The biaxial strain in the (100) plane is varied until the density of TaNbW2Mo2 (Amm2) lies within 0.03 g/cm³ of 13.73 g/cm³. The density is obtained with MACE-MPA-0 in MACE 0.3.16. Only the settings -1.6, -0.8, 0, +0.8 and +1.6 % are available for calculation.

Starting at 0 %, the result is 13.89 g/cm³. The search has so far given a value that is too high. We used the fact that stretching a crystal usually lowers its density to choose the next setting. That setting is +0.8 %. The result is 13.75 g/cm³. This result matches the target of 13.73 g/cm³ within the tolerance. The search ends here, after two runs.